### Search over pressure for a specified band gap of RbF (rock salt)

The aim is to find the pressure that brings the band gap of RbF (rock salt) to 5.632 eV, within a tolerance of 0.020 eV. The calculations are carried out with PBEsol in Quantum ESPRESSO. It should be recorded that runs were possible at 0, 1, 2 and 3 GPa and at no other settings.

The initial run at 3 GPa returned 5.925 eV. Because the first run was made at the extreme setting and its result was too high, the search can proceed in one direction only. The run at 2 GPa followed and gave 5.838 eV. According to a linear estimate based on the last two runs, the target lies at about −0.4 GPa. The nearest possible setting is 0 GPa, and it gave 5.622 eV. With 5.622 eV at 0 GPa, the target of 5.632 eV is met. The search is complete after three runs.

The following table lists the runs in the order of their execution.

| pressure (GPa) | band gap (eV) |
|---|---|
| 3 | 5.925 |
| 2 | 5.838 |
| 0 | 5.622 |